### Finding the pressure that gives NbCoO4 (Cmmm) a desired lattice parameter a

To find out which pressure gives NbCoO4 (Cmmm) a lattice parameter a of 6.29 Å, within 0.01 Å, we carry out a series of PBEsol calculations in VASP 6.6.1. Calculations are available only at the following settings: 0, 5, 10 and 15 GPa.

Starting at 0 GPa, the result is 6.33 Å.

The value so far is too high. Since pressure usually shortens the lattice parameters, the next setting to try is 10 GPa, which gives 6.25 Å.

Following a straight line through the previous two results leads to about 5.0 GPa, so the next run is at 5 GPa. It gives 6.29 Å.

This is within the tolerance, so the search ends here after three runs.